The question addressed here is what biaxial strain in the (0001) plane gives Ta5Si3 (P6_3/mcm) a density of states near the Fermi level of 0.66 states/eV per atom, within 0.01 states/eV per atom. It is answered by a sequence of PW91 calculations in GPAW. Relaxation of the crystal structures had been carried out beforehand with PBE. Calculations are available only at the following settings: -2, -1, 0, +1 and +2 %.

Starting at 0 %, the value obtained is 0.63 states/eV per atom. The result lies below the target. To establish the direction of the trend, a second run is performed at +1 %, with the result 0.65 states/eV per atom. The result is within the tolerance, so no further run is needed. In total, two runs were made.